# Formation energy across crystals that contain aluminium and choice of a crystal with the wanted value

Here the question is which of 11 crystals that contain aluminium reaches a formation energy of 0.193 eV/atom within 0.040 eV/atom, answered by calculating one candidate at a time with PBE in GPAW.

From earlier calculations, the mean nearest-neighbour distance is already known for every candidate. These values are collected below.

```
candidate            mean nearest-neighbour distance (Å)
Al2GaSb3 (I-4m2)                                    2.69
Al2AgSn2Sb (P-6m2)                                  2.93
AlGaS3 (R3c)                                        2.41
Al5GaSb2As4 (P1)                                    2.52
Al3Ga5Te2Se2S4 (P1)                                 2.39
TiAl2Ag (P-6m2)                                     2.81
NbAlRu2 (P4/mmm)                                    2.67
Y4AlPd4Bi (P4/m)                                    2.85
Al3PN2 (Cmc2_1)                                     2.00
Al3Pb (Cu3Au type)                                  3.12
AlNi3Bi (P-6m2)                                     2.43
```

Since, for crystals that contain aluminium, a larger mean nearest-neighbour distance has mostly been found together with a higher formation energy, this trend served as a guide for the choice. To begin, Y4AlPd4Bi is taken, giving a formation energy of -0.868 eV/atom. Since the value is below the target, the next choice is Al3Pb, whose mean nearest-neighbour distance is larger at 3.12 Å. The result is 0.283 eV/atom. Too high. A crystal with a smaller mean nearest-neighbour distance is chosen, Al2AgSn2Sb (2.93 Å), and gives 0.173 eV/atom. Hence this crystal is the one being looked for, and no further candidates need to be examined.